### Screening crystals with the antifluorite structure for a given density

Using GPAW with PBEsol, we calculate the density of one candidate at a time until one of the 13 crystals with the antifluorite structure comes within 0.3 g/cm³ of 10.3 g/cm³. The table below lists the mean atomic mass of each candidate, which is already known.

| candidate | mean atomic mass (u) |
|---|---|
| Mg2Sn | 55.77 |
| Ga2Cu | 67.66 |
| In2Au | 142.20 |
| Na2Se | 41.65 |
| V2Co | 53.61 |
| Mg2C | 20.21 |
| Cd2Pt | 139.97 |
| Hg2Sn | 173.30 |
| Al2Ru | 51.68 |
| Hf2Co | 138.64 |
| K2Te | 68.60 |
| Na2Te | 57.86 |
| Mg2Ge | 40.41 |

Among crystals with the antifluorite structure, a higher mean atomic mass has mostly gone with a higher density in earlier results. This tells us where to look first.

Our first calculation is for K2Te, with a result of 2.6 g/cm³.

That is too low, so we turn to a crystal with a higher mean atomic mass: Hg2Sn, with 173.30 u. It gives 10.5 g/cm³.

This result agrees with 10.3 g/cm³ within the tolerance, and the search ends with this crystal after two runs.